This search looks for the biaxial strain in the (001) plane at which the volume per atom of In4CuAg3 (Pmm2) equals 20.88 Å³, with a tolerance of 0.01 Å³. The calculations are done with PET-OMat-S in UPET. Runs can be performed at -0.75, 0, +0.75 and +1.5 % and at no other settings.

At 0 %, the starting point, the result is 20.79 Å³.

The current result is too low, and stretching a crystal usually gives it more volume. This points to +1.5 % as the next setting. The run there gives 20.96 Å³.

A linear estimate from the last two results puts the target near +0.79 %. The closest setting available, +0.75 %, gives 20.88 Å³.

The target was 20.88 Å³. This result is within the tolerance, so no further run is needed.